### Screening crystals that contain antimony by isotopically pure lattice thermal conductivity at 300 K

This search goes through 15 crystals that contain antimony to find one with an isotopically pure lattice thermal conductivity at 300 K of 12.4 W/(m K), within 1.0 W/(m K). Candidates are calculated one by one with PET-OMAD-S, using UPET.

Each candidate's Debye temperature is known from earlier calculations. The values are:

```
candidate       structure  elastic Debye temperature (K)
CaMg2Sb2            P-3m1                          281.3
GaSb          zinc blende                          234.4
Ga6Sb2AsP3           P3m1                          307.6
In4SbAsP2           I-42m                          240.4
Ga3In2Sb5             R3m                          211.6
Al2InSb3            I-4m2                          241.3
AlIn2Sb3             P3m1                          220.2
Cu3SbTe4            I-42m                          184.2
B3SbAsP              Imm2                          589.8
YNiSb        half-Heusler                          341.2
Al4SbAsP2           I-42m                          386.2
AlGa3Sb2As2          Cmm2                          282.9
InSb          zinc blende                          207.1
In4SbP3             P-43m                          256.6
Al4SbAs3            I-42m                          342.4
```

Earlier results for crystals that contain antimony show that those with a higher Debye temperature mostly have a higher isotopically pure lattice thermal conductivity at 300 K. This rule guides the choice of the next candidate.

Candidate 1 is In4SbP3, with a calculated isotopically pure lattice thermal conductivity at 300 K of 16.9 W/(m K). Too high. Following the rule of thumb, we pick Al2InSb3, with a lower Debye temperature of 241.3 K. The result is 12.8 W/(m K). This matches the target of 12.4 W/(m K) within the tolerance, so this crystal is the one we are looking for.